# Search among crystals of space group Fdd2 that contain sulfur for a chosen formation energy

Question: which of 8 crystals of space group Fdd2 that contain sulfur has a formation energy of -0.086 eV/atom, within 0.020 eV/atom? Method: PBEsol in VASP 6.6.1, one candidate per run. The volumes per atom of the candidates come from earlier calculations. They are as follows.

```
candidate,volume per atom (Å³)
Au2GeS3,21.5
ZrP2S6,27.5
TiP2S6,25.7
Ta2Te2S9,23.6
NaBiS2,23.0
P2S5,24.5
HfP2S6,27.1
Au2S3,20.1
```

For crystals of space group Fdd2 that contain sulfur, the formation energy mostly falls as the volume per atom rises. Earlier results show this. The choice of the next candidate follows it.

First candidate: Ta2Te2S9, with a formation energy of -0.368 eV/atom.

Below the target. The search turns to Au2GeS3, whose volume per atom is 21.5 Å³, a smaller value. Its result is -0.097 eV/atom.

That is close enough to -0.086 eV/atom. This crystal is the one looked for.